Sought is the crystal among 9 crystals that contain silicon with a minimum direct gap of 2.715 eV, within 0.200 eV. The minimum direct gap is calculated one candidate at a time with PBEsol in VASP 6.6.1. The calculations were based on structures previously relaxed with LDA. The mean atomic mass, already known for each candidate, is listed below.

\begin{tabular}{lr}
\hline
candidate & mean atomic mass (u) \\
\hline
SiGe3 (R3m) & 61.49 \\
SiC (R3m) & 20.05 \\
SiO2 (P4\_12\_12) & 20.03 \\
TiSi7C8 (P3m1) & 21.28 \\
Si2Ge3Sn (Imm2) & 65.46 \\
Sc4ZrHfSi2O14 (Cm) & 33.17 \\
HfSi3O8 (R3m) & 32.56 \\
MgIn2SiO6 (I4/m) & 37.80 \\
SiSn3C4 (P-43m) & 54.03 \\
\hline
\end{tabular}

In choosing among the candidates, use is made of the observation that, for crystals that contain silicon, a higher mean atomic mass mostly goes with a smaller minimum direct gap.

For TiSi7C8, the first candidate, the minimum direct gap comes out as 1.469 eV. This is too low, so a crystal with a lower mean atomic mass is taken next: SiO2, with 20.03 u. It gives 5.639 eV. The result is too high. SiC, whose mean atomic mass is higher at 20.05 u, follows and gives 2.837 eV. This matches 2.715 eV within the tolerance, so the search is concluded with this crystal.